The question is which of 10 crystals of space group Pmn2_1 has a minimum direct gap of 1.68 eV, within 0.03 eV. The minimum direct gap is calculated for one candidate at a time with PBEsol in GPAW 26.7.0. The crystal structures had been relaxed with PBE before these calculations.

The candidates are listed with their known mean atomic mass.

```
candidate  mean atomic mass (u)
MgZnO2                    30.42
HgSO4                     49.44
CdPbS2                    95.93
CdPbTe2                  143.70
CdPbSe2                  119.39
Li3PO4                    14.47
HfWO5                     63.19
Si3Sn                     50.74
WSnO5                     54.65
InHO2                     36.96
```

The candidates were chosen with the help of a trend seen in earlier results for crystals of space group Pmn2_1: where the mean atomic mass is higher, the minimum direct gap is mostly smaller.

1. A first calculation for HfWO5 yields 0.93 eV.
2. With the result below the target, HgSO4 is calculated next, as its mean atomic mass of 49.44 u is lower. This yields 1.44 eV.
3. The linear estimate from the last two results is a mean atomic mass of about 42.97 u. The remaining candidate nearest to that is InHO2, at 36.96 u, and it gave 1.68 eV.

This crystal matches the target of 1.68 eV within the tolerance and is taken as the result of the search.